The target is a density of 7.452 g/cm³, with a tolerance of 0.200 g/cm³. We compute candidates from 12 crystals of space group R3 one after the other, using PBE in VASP. We start from the mean atomic mass, which is known for all candidates:

```
candidate   mean atomic mass (u)
Sc3GaO6                    30.06
LuFeBi2O6                  74.48
BaHfMn2O6                  52.17
Co6NiPtSi8                 52.00
ScMn2SbO6                  37.26
MgSeO                      39.76
Al2GaInO6                  33.45
Li2BiSbO6                  44.06
Nb3CoAgMo3                 91.67
Sc3GaIn2N6                 43.19
LuScAlBiO6                 55.19
Zr6PC2N                    61.63
```

Earlier results for crystals of space group R3 show that those with a higher mean atomic mass mostly have a higher density. This guides the choice of the next candidate.

We begin with Al2GaInO6 and find 5.485 g/cm³. Too low. Next comes LuScAlBiO6, with a higher mean atomic mass of 55.19 u. We obtain 7.397 g/cm³. That is within the tolerance, so the search has found its crystal.